## Selection by formation energy from crystals of three elements

I ask which of 12 crystals of three elements has a formation energy of -3.3572 eV/atom, within 0.1000 eV/atom, and calculate the formation energy for one candidate at a time with r2SCAN in VASP.

From earlier calculations, the candidates have the mean nearest-neighbour distances shown here.

```
candidate  structure  mean nearest-neighbour distance (Å)
Ca2ZnH6       I4/mmm                                 1.97
CdSnO3           R32                                 2.11
TiAlPt      P6_3/mmc                                 2.60
BaTiO3           R3m                                 2.07
CsPbF3           R3c                                 2.49
Al2GaAs3       P-3m1                                 2.63
ZnGeTe2       P4/mmm                                 2.91
ScTaO4        I4_1/a                                 1.94
Cd3Se2S        P-3m1                                 2.80
WMo3N4         P-6m2                                 2.16
Ti2AlCu       I4/mmm                                 2.77
KTcSe4        I4_1/a                                 2.45
```

Among crystals of three elements, a larger mean nearest-neighbour distance has mostly gone with a higher formation energy in earlier results. I let this guide which candidate to try.

1. A first calculation, for Ti2AlCu, gives a formation energy of -0.2558 eV/atom.
2. Too high. I therefore pick ScTaO4, whose mean nearest-neighbour distance is smaller at 1.94 Å, and obtain -3.4489 eV/atom.

This crystal fits -3.3572 eV/atom, and it ends the search after two runs.